The task here is to find the share of Fe replaced by Co at which VFe3N (P4/mmm) has a lattice parameter a of 3.678 Å, allowing 0.002 Å either way. The calculations use MACE-MPA-0 in MACE. I can only run the calculation at the following settings: 0, 33.3, 66.7, 83.3 and 100 %.

At 100 % the calculation gives 3.672 Å. Since I began at an extreme setting and the value was too low, every remaining candidate lies on one side of it. I therefore move to 66.7 % and obtain 3.693 Å.

If I draw a straight line through the last two results, it meets the target near 90 %. I run the closest available setting, 83.3 %, and obtain 3.678 Å. The result is close enough to the target, so I end the search after three runs.